Using MACE-MPA-0 in MACE 0.3.16, we go through 9 crystals that contain bismuth one at a time, looking for a maximum zone-centre phonon frequency without LO shift of 589 cm⁻¹ within 10 cm⁻¹. For reference, these are the bulk moduli of the candidates from earlier calculations.

```
candidate	structure	bulk modulus (GPa)
FeRuBi2O6	C2/m	106.2
ZrZn4Bi2P2	P4/mmm	59.6
Ca2Bi2O5	P2_1/c	44.7
La2InBiO6	P-6m2	111.2
TaCd2BiO6	R-3	137.0
AlInBi2	R-3m	42.2
Ga3BiAsP	Imm2	56.0
YBiTeO2	I4mm	77.3
AlGa5BiAs5	P3m1	57.6
```

Earlier results give a guide for crystals that contain bismuth: when the bulk modulus is higher, the maximum zone-centre phonon frequency without LO shift is mostly higher as well.

1. The first candidate is Ca2Bi2O5, and its maximum zone-centre phonon frequency without LO shift comes out as 577 cm⁻¹.
2. That is too low, so next we take a crystal with a higher bulk modulus: Ga3BiAsP, whose bulk modulus is 56.0 GPa. It gives 322 cm⁻¹.
3. Contrary to the tendency, the result for Ga3BiAsP moves away from the target. Other factors besides the bulk modulus matter, and we go on. Since the result is below the target, we pick FeRuBi2O6, with a higher bulk modulus of 106.2 GPa. Result: 576 cm⁻¹.
4. Going by a straight line through the last two points, a bulk modulus of about 108.8 GPa should hit the target. The nearest candidate left is La2InBiO6 (111.2 GPa), giving 590 cm⁻¹.

That is within the tolerance, so the search is over.